Calculations with PBEsol in VASP 6.6.1 were used to find the thickness of a film with (100) faces giving MgZnHgTe3 (Imm2) an electron affinity of 3.86 eV, within 0.02 eV. Only the settings 4.5, 6.7, 8.9 and 11.2 Å were available for the runs.

The first run, at 8.9 Å, gave 3.93 eV. The value was too high. With only one run, the direction was unknown, so a second run followed at 6.7 Å, giving 3.87 eV. With this the target was reached within the tolerance. The search took two runs in total.